We look for the strain along [010] under uniaxial stress at which CaTi2O4 (Cmcm) has a uniaxial stress of -1.7 GPa. A result within 0.3 GPa of this counts as a match. All runs use PBE in SIESTA. The settings available to us are limited to -1.6, -0.8, +0.8 and +1.6 %, so the search has to stay within these values.

We begin at -1.6 %. This first run gives -3.4 GPa. Let us use what we know from physics. The current value is too low, and more stretching needs more tensile stress. That points us toward +0.8 %, and the calculation gives 1.7 GPa. The last two runs define a straight line, and that line reaches the target near -0.80 %. The closest setting on offer is -0.8 %. It gives -1.7 GPa. This is close enough to the target of -1.7 GPa, so the search ends after three runs.

The table below lists every run described above, in the order in which it was made.

```
strain (%)  uniaxial stress (GPa)
-1.6                         -3.4
0.8                           1.7
-0.8                         -1.7
```